The aim is to identify, among 16 crystals that contain tantalum, a crystal with a shear modulus within 5.00 GPa of 106.36 GPa. The shear modulus is obtained with PET-OMat-S in UPET for a single candidate at a time. The formation energy of each candidate, known from earlier calculations, is listed in the table below.

```
candidate    structure  formation energy (eV/atom)
TaNbW2            P4mm                      −0.049
TaNbAsP             Cm                      −0.764
Ta3Co7W3           R3m                      −0.146
LiTa3            Pm-3n                       0.364
TaNbN             P3m1                      −0.821
TaAlNiRu          P4mm                      −0.462
HfTa2N3           P2/m                      −1.206
TaVCN             Pmm2                      −0.735
TiTaMo            Imma                      −0.058
TaNbVC2N            Pm                      −0.376
Ti2TaPt3Rh6       Pmm2                      −0.730
TaNb2C3           Immm                      −0.567
Ta6ZnNi           Pm-3                      −0.018
MgTa11Si8         P4/m                      −0.514
TaCrAl10          P312                      −0.129
TaNbN2           P-3m1                      −0.955
```

Earlier results for crystals that contain tantalum show that those with a higher formation energy mostly have a lower shear modulus. This guides the choice of candidates. The first calculation concerns TaNbW2, and the result is 70.48 GPa. Since the value is too low, TaNbVC2N is calculated next, its formation energy (−0.376 eV/atom) being lower. The result is 118.00 GPa. A straight line through the last two results places the target at a formation energy of about −0.296 eV/atom. Of the remaining candidates, Ta3Co7W3 comes nearest (−0.146 eV/atom), and it gives 108.44 GPa. This crystal therefore meets the requirement, and the search ends.